Using r2SCAN in the unnamed code, I compute the minimum direct gap of one candidate after another among 13 crystals of space group R-3c until one is at 1.18 eV to within 0.10 eV. Earlier calculations give the following formation energies for the candidates:

| candidate | formation energy (eV/atom) |
|---|---|
| Ga2O3 | -2.070 |
| ScAlO3 | -3.484 |
| LuGaO3 | -2.881 |
| In2S3 | -0.768 |
| Mg3N2 | -0.865 |
| LaScO3 | -3.820 |
| Lu2O3 | -3.826 |
| Sc2O3 | -3.835 |
| Al2S3 | -1.232 |
| Ga2S3 | -0.656 |
| LaLuO3 | -3.745 |
| LiNbO3 | -2.766 |
| YGaO3 | -2.946 |

I go by a trend among crystals of space group R-3c: a higher formation energy usually comes with a smaller minimum direct gap.

For LiNbO3, the first candidate, the result is 3.09 eV. That is too high, so next is a crystal with a higher formation energy: Mg3N2, at -0.865 eV/atom. It gives 1.82 eV. To bring the value down I chose Ga2S3, whose formation energy of -0.656 eV/atom is higher. Its result is 1.25 eV. That matches 1.18 eV within tolerance, so I have my crystal.